## Finding the pressure that gives Ta5NbRu6 (C2/m) its target lattice parameter c

The question for Ta5NbRu6 (C2/m) is at which pressure its lattice parameter c reaches 7.9911 Å, within 0.0030 Å. We answer it with PBEsol calculations in CP2K 2026.2. The choice is restricted to the settings we can actually run, which are 0, 2, 4 and 6 GPa.

We start at 4 GPa and get 7.9703 Å. So far the result is too low. We know that pressure usually shortens the lattice parameters, so that points to 2 GPa as the next setting. It gives 7.9906 Å. Close enough to the target of 7.9911 Å, so we are done after two runs.